Calculations with PW91 in GPAW were used to find which of 9 single layers has an electron affinity of 5.610 eV, within 0.060 eV. We calculated one candidate at a time. Structural relaxation was carried out earlier with a separate method, PBE+D3(BJ).

For each candidate, the band gap has been calculated previously. The values are collected below.

```
candidate	band gap (eV)
PtSe2	1.3
MoSe2	1.5
TiSeS	0.5
InAgCl4	2.0
Hf2SnS6	1.0
WMo2S6	1.8
ZrSnS4	0.2
ZrHf3Se7S	0.4
Hf3TiSe7S	0.3
```

Among single layers, a larger band gap mostly goes with a smaller electron affinity, according to earlier results. We use this to guide the search.

TiSeS was calculated first and gave an electron affinity of 5.728 eV.

The last result exceeded the target. We therefore moved to a larger band gap and calculated Hf2SnS6 (1.0 eV), obtaining 5.576 eV.

It is therefore the crystal that was looked for. The search required two runs.